Using LDA in ABINIT 10.8.3, we look for the pressure that gives Se (P3_221) a minimum direct gap of 0.33 eV, within 0.01 eV. Before these calculations were made, the structures were relaxed with PBE+D3(BJ), a different method. For this question the available settings are 0, 0.5, 1 and 1.5 GPa, and the answer must be drawn from among them.

A first calculation at 0 GPa yields 0.41 eV. The first run used a setting at one end of the available range, and its value came out too high. Only the settings on one side of it therefore remain, and the next is 0.5 GPa, which gives 0.33 eV. This lies within the tolerance of the target, so the search ends after two runs.